How a crystal with a target band gap is picked out from crystals that contain nitrogen

Here it is shown how one of 11 crystals that contain nitrogen can be found with a band gap within 0.10 eV of 3.56 eV. Each calculation is made with WC in FLEUR and covers a single candidate. Before these calculations, the crystal structures had been relaxed with PBEsol.

For all candidates, the mean atomic mass is known in advance. It is given in the table below.

```
candidate          mean atomic mass (u)
TaVCN (R3m)                       64.48
ZrZnAl2N4 (Pm)                    33.32
YScAl2N4 (P4/mmm)                 30.48
NaAu2N (P4/mmm)                  107.73
La3YN (Pm-3m)                    103.93
GaAlN2 (C2/m)                     31.18
AlB2N3 (P3m1)                     15.10
GaAl3N4 (Pm)                      25.84
ZnSiN2 (R-3m)                     30.37
Ba6SbPN2 (P4/mmm)                100.47
ZrNb3N4 (Pm-3m)                   53.25
```

Earlier results for crystals that contain nitrogen show that those with a higher mean atomic mass mostly have a smaller band gap. This is used to guide the choice of the next candidate.

The first candidate is ZrNb3N4, for which a band gap of 0.00 eV is obtained. The result lies below the target. For this reason AlB2N3 is taken next, as its mean atomic mass is lower (15.10 u). A value of 3.51 eV is obtained. This crystal is therefore the one that was looked for, and the search is complete.